# Searching crystals that contain phosphorus for a target Young's modulus

We look for a crystal with a Young's modulus of 142 GPa, give or take 9 GPa, among 15 crystals that contain phosphorus. The Young's modulus is computed for one candidate after another, with PET-OMAD-S in UPET 0.3.1. We already have the volume per atom for all candidates from earlier calculations. Here they are:

| candidate | volume per atom (Å³) |
|---|---|
| Al3PN2 (I-4m2) | 13.204 |
| Al2GaPN2 (P3m1) | 13.599 |
| Al5AsP4 (Cm) | 20.925 |
| TaNbP2 (Pm) | 17.506 |
| AlB2AsP2 (I-4m2) | 14.945 |
| NbVPC (R3m) | 12.252 |
| TaP (I4_1md) | 15.448 |
| AlGa3P4 (R3m) | 20.197 |
| Li6AsP (P4/mmm) | 14.330 |
| B2PN (P-4m2) | 8.655 |
| In8AsP7 (Fmm2) | 25.744 |
| Al2GaInP4 (P-42m) | 21.510 |
| Cd2SiGeAs3P (P1) | 23.591 |
| Na2InAgP2 (P-4m2) | 21.017 |
| Sr2PI (R-3m) | 33.271 |

For crystals that contain phosphorus, earlier calculations suggest that the volume per atom and the Young's modulus tend to move in opposite directions: a larger volume per atom mostly means a lower Young's modulus. That guides which candidate to try. First up is Al3PN2, with a Young's modulus of 177 GPa. The result is too high, so the next volume per atom should be larger. TaP has 15.448 Å³. It gives 276 GPa. This time the rule of thumb did not hold: TaP took us further from the target. So the volume per atom is not all that matters here. The search goes on. Being too high, this points towards a larger volume per atom. The candidate Cd2SiGeAs3P, with a volume per atom of 23.591 Å³, gives 80 GPa. Drawing a straight line through the last two points, the target should sit at a volume per atom near 21.015 Å³. The closest remaining candidate is Na2InAgP2 at 21.017 Å³, which gives 48 GPa. The result for Na2InAgP2 moved away from the target, against the rule of thumb, so the volume per atom is clearly not all that counts. We carry on with the search. Since the value was below the target, the search moved to a smaller volume per atom with TaNbP2, at 17.506 Å³, which gave 147 GPa. That fits the target of 142 GPa, so this crystal is the answer.